**Zr2TiWSi4 (Pm): adjusting biaxial strain in the (001) plane to obtain a required mean nearest-neighbour distance**

This brief records a search for the biaxial strain in the (001) plane that brings the mean nearest-neighbour distance of Zr2TiWSi4 (Pm) to 2.587 Å, to within 0.002 Å, using PET-OMat-S as implemented in UPET. The admissible settings are limited to 0, +0.75, +1.5 and +2.25 %.

Starting at 0 %, the value obtained is 2.545 Å. At this stage the result is too low. It is known that stretching a crystal usually moves its atoms apart. The search therefore moves to +1.5 %, where the value is 2.572 Å. From the last two runs, a linear estimate puts the target at approximately +2.33 %. The nearest setting that can be used is +2.25 %, which gives 2.587 Å. The target is thereby reached within the tolerance, which ends the search after a total of three runs.